Runs with PBEsol in CP2K 2026.2 were carried out on AlIn2Sb2N (I-4m2) to find the biaxial strain in the (001) plane that gives a volume per atom of 25.80 Å³, within 0.04 Å³. Only the settings -3, -2, -1 and 0 % are available for the runs.

A first run was made at 0 %, giving 26.04 Å³.

The result so far is too high. Given that stretching a crystal usually gives it more volume, the appropriate next setting is -2 %, and the value obtained with it is 25.69 Å³.

A linear estimate from the last two runs places the target near -1.4 %. The closest available setting is -1 %, where 25.90 Å³ was obtained.

No available setting meets the tolerance. The results for the neighbouring settings -2 % and -1 % enclose the target of 25.80 Å³, and the closer of the two is obtained with -1 %, at 25.90 Å³. Linear interpolation between them places the target at about -1.5 %.